# Solution sheet: biaxial strain in the (001) plane and the minimum direct gap of Sc2GeTe2Se2 (I-4m2)

We look for the biaxial strain in the (001) plane that brings the minimum direct gap of Sc2GeTe2Se2 (I-4m2) to 1.145 eV. A deviation of 0.010 eV is allowed. The method is TASK, in GPAW 26.7.0. Relaxation of the structures was done earlier, with r2SCAN. Runs are possible only at -3.6, -2.4, -1.2 and 0 %.

The first run is at -1.2 %. It gives 1.219 eV. The result is too high. To find which way to go, the next run is at 0 %. It gives 1.280 eV. From the last two runs, a straight line puts the target at about -2.7 %. The nearest setting is -2.4 %. There we get 1.151 eV. This meets the target 1.145 eV. No further runs are needed.

All runs described above are listed here in order.

```json
[
  {"strain (%)": -1.2, "minimum direct gap (eV)": 1.219},
  {"strain (%)": 0, "minimum direct gap (eV)": 1.280},
  {"strain (%)": -2.4, "minimum direct gap (eV)": 1.151}
]
```